# Strain along [11-20] under uniaxial stress and the minimum direct gap of MgBe2P2 (P-3m1)

For MgBe2P2 (P-3m1), the strain along [11-20] under uniaxial stress is varied until the minimum direct gap lies within 0.020 eV of 3.131 eV. The minimum direct gap at each setting is calculated with r2SCAN in Quantum ESPRESSO. The structures had been relaxed with LDA before these calculations. Runs are available only at -2.4, -1.6, -0.8 and 0 %.

The search starts at 0 %, where the value is 3.216 eV.

The first result, obtained at the outermost setting, exceeds the target. All remaining settings therefore lie in one direction, and the next run, with -1.6 %, gives 2.986 eV.

A linear estimate from the last two runs puts the target near -0.59 %. The closest setting available is -0.8 %, and it yields 3.127 eV.

The search is complete after three runs, since this value is within the tolerance.